Which of 14 crystals of space group Cm has an effective hole mass of 3.17 mₑ, within 0.09 mₑ? To answer this, the effective hole mass is calculated candidate by candidate at the PBEsol level using the unnamed plane-wave code. The candidates are listed below together with their minimum direct gap, as obtained in earlier calculations.

\begin{tabular}{lr}
\hline
candidate & minimum direct gap (eV) \\
\hline
Sc3AlGaN5 & 1.35 \\
GaIn3P4 & 0.65 \\
TaVMoO8 & 1.53 \\
Sc2AlInN4 & 1.55 \\
In7AsP6 & 0.40 \\
ZnBe2CdTe3Se & 1.57 \\
YGa2BN4 & 1.51 \\
AlGa2In2P5 & 1.33 \\
Cd2TeSe & 0.32 \\
Ga6SbAsP4 & 0.74 \\
Ga3InN4 & 0.98 \\
NbVO5 & 2.00 \\
YSc4InN6 & 0.97 \\
TaVAl2O8 & 2.29 \\
\hline
\end{tabular}

For crystals of space group Cm, earlier data suggest that the effective hole mass is mostly larger where the minimum direct gap is larger, which is used to direct the search.

We begin with Ga3InN4, for which the effective hole mass is 0.33 mₑ.

The result is below the target, so NbVO5, with a larger minimum direct gap of 2.00 eV, is calculated next and gives 2.09 mₑ.

As this falls short of the target, a crystal with a larger minimum direct gap is chosen next: TaVAl2O8, with 2.29 eV, which gives 3.20 mₑ.

This crystal therefore meets the criterion of 3.17 mₑ, and the search concludes after three runs.